At which biaxial strain in the (001) plane does FeNi3 (Cu3Au type) attain a volume per atom of 10.90 Å³, within 0.02 Å³? The question was addressed by a series of optB88-vdW calculations in VASP 6.6.1. Runs can be carried out at -1.2, 0, +1.2 and +2.4 % and at no other settings.

The first run, at +1.2 %, gave 11.14 Å³.

As the result is too high and stretching a crystal usually gives it more volume, the search was moved accordingly. With -1.2 %, 10.91 Å³ was obtained.

The target of 10.90 Å³ is thereby met within the tolerance, and the search was stopped.